At what pressure does the Fermi velocity of InTe (rock salt) reach 11.158 ×10⁵ m/s within 0.090 ×10⁵ m/s? Runs with WC in FLEUR MaX-R8.1 settle this. The crystal structures had been relaxed beforehand with PBE. Calculations are available only at 0, 2, 4, 6 and 8 GPa, so the answer must be chosen from these settings.

The search begins at 0 GPa with a value of 9.300 ×10⁵ m/s.
A value below the target at the extreme first setting leaves only the settings on one side. Of these, 2 GPa comes next and yields 9.883 ×10⁵ m/s.
From a linear estimate based on the last two runs, the target should lie near 6.4 GPa. The run at 6 GPa, the nearest available setting, gives 10.762 ×10⁵ m/s.
A straight line through the two latest results gives about 7.8 GPa for the target. The nearest available setting, 8 GPa, yields 11.115 ×10⁵ m/s.
With this result inside the tolerance, the search stops.